### Search for the pressure that gives GeO2 (rutile) a target maximum zone-centre phonon frequency without LO shift

The pressure is to be found at which GeO2 (rutile) has a maximum zone-centre phonon frequency without LO shift of 861 cm⁻¹, within 3 cm⁻¹. Calculations are done with PBEsol in VASP 6.6.1. Runs can be performed at the following settings only: 0, 4, 8 and 12 GPa.

First, 0 GPa is tried, giving 817 cm⁻¹.

The result from the first run, made at one end of the settings, is too low. The search is thus confined to one side, and 8 GPa follows. The value obtained is 859 cm⁻¹. The target of 861 cm⁻¹ is met within the tolerance. The search is complete after two runs.